The search covers 14 crystals that contain chromium, looking for a Debye temperature of 522.7 K with a tolerance of 20.0 K. Each candidate is calculated separately with PET-OMat-S in UPET.

For each candidate, the volume per atom is known from earlier calculations and appears in the following table.

```
candidate  structure  volume per atom (Å³)
Cr4MoAs4C       P3m1                 13.23
Ta2CrW3C6         Cm                 10.52
CrFe3O6           R3                 10.52
CrMo3CN3          Pm                  9.75
CrW3CN3           Pm                  9.97
VCrTe3           R-3                 24.66
LiCrTe2        P-3m1                 23.32
Ta2CrWN2        P4mm                 11.92
MnCrInCu        P4mm                 15.95
TiCrSe2        P-3m1                 17.94
CeCrRu          Imma                 17.23
Cr5AlSi4      P4/mmm                 12.46
Ti2CrB2       P4/mbm                 10.72
Cr5Co           Cmmm                 11.46
```

Within crystals that contain chromium, those with a larger volume per atom have mostly shown a lower Debye temperature in earlier results, and the selection follows this rule.

1. First, Ta2CrW3C6 is calculated, giving a Debye temperature of 584.2 K.
2. With the result above the target, the search moves to a larger volume per atom and takes Ta2CrWN2 (11.92 Å³), which gives 482.7 K.
3. A straight line through the last two results puts the target at a volume per atom of about 11.37 Å³. Of the remaining candidates, Cr5Co comes nearest with 11.46 Å³ and gives 530.7 K.

This crystal is the one sought, which ends the search after three runs.